This section determines the biaxial strain in the (110) plane at which Si2Sn (I-4m2) has a density of 4.04 g/cm³, within 0.01 g/cm³, using PBEsol in VASP. At present, runs can be set up at -1.6, -0.8, 0, +0.8 and +1.6 % only.

At +0.8 %, the first run gives 3.93 g/cm³. Because stretching a crystal usually lowers its density, a value that is too low calls for a move toward 0 %. The run there gives 3.96 g/cm³. A straight line through the last two runs reaches the target at about -2.13 %. The nearest available setting is -1.6 %, which gives 4.04 g/cm³. The target of 4.04 g/cm³ is met within the tolerance, and no further runs are needed.